Which pressure yields the wanted effective electron mass in Cs2NaYCl6 (Fm-3m)

Which pressure gives Cs2NaYCl6 (Fm-3m) an effective electron mass of 1.188 mₑ? A deviation of up to 0.009 mₑ is accepted. The effective electron mass is calculated with PBEsol in Quantum ESPRESSO. Only 0, 0.5, 1 and 1.5 GPa are open to calculation.

Start at 0 GPa. This gives 1.364 mₑ. The result is too high, and the first run sat at the edge of the range. So only one direction is left. Running 1 GPa gives 1.214 mₑ. That is closer, yet still short of the target. So we continue to 1.5 GPa and get 1.190 mₑ. The target is 1.188 mₑ, and this result lies within the tolerance. We stop here.